Search over biaxial strain in the (111) plane for a target mean nearest-neighbour distance in Al4AsP3 (P-43m)

The question addressed here is what biaxial strain in the (111) plane gives Al4AsP3 (P-43m) a mean nearest-neighbour distance of 2.3906 Å, within 0.0005 Å. It is answered by a sequence of PBEsol calculations in GPAW. Calculations are available only at the following settings: -0.75, 0, +0.75 and +1.5 %.

Starting at 0 %, the value obtained is 2.3867 Å. So far the result is too low. It is known that stretching a crystal usually moves its atoms apart. The search therefore moves to +1.5 %, which yields 2.3915 Å. Between 0 % and +1.5 % the value passes through the target, so a run at +0.75 % is made in that interval. It returns 2.3892 Å. The target of 2.3906 Å is not reached within the tolerance at any available setting. It falls between the values obtained at +0.75 % and +1.5 %, which are neighbours in the list of settings. The setting +1.5 % gives the nearest value, 2.3915 Å, and linear interpolation suggests about +1.21 % for the target.